# Finding the share of Se replaced by Te that gives Ga3InSeS3 (P3m1) the wanted lattice parameter a

The question addressed here is at which share of Se replaced by Te the lattice parameter a of Ga3InSeS3 (P3m1) reaches 3.70 Å, within 0.01 Å, and calculations with the unnamed plane-wave code at the PBE+D3(BJ) level are used to answer it. Because runs can be performed only at 0, 33.3, 66.7 and 100 %, the discussion that follows is confined to these settings.

At 33.3 %, the initial calculation yields 3.73 Å.

The result exceeds the target, but one run alone does not reveal which way to move, so a further calculation at 100 % follows and gives 3.79 Å.

Since the last step led away from the target, the calculation is placed on the other side at 0 % and returns 3.70 Å.

The result is therefore close enough to the target, and the search concluded after three runs.